The question was at which biaxial strain in the (001) plane the minimum direct gap of Sr2HfTiO6 (Amm2) reaches 3.27 eV, to within 0.01 eV. I've tried to answer it with r2SCAN calculations in GPAW 26.7.0. The set-up only allows runs at -0.75, 0, +0.75 and +1.5 %, so I can't check any intermediate values.

A first calculation at 0 % came out at 3.31 eV. Since the result is above the target and one run says nothing about the direction, I ran a second calculation at +0.75 %, which came to 3.27 eV. That falls within the tolerance, so no further runs were needed.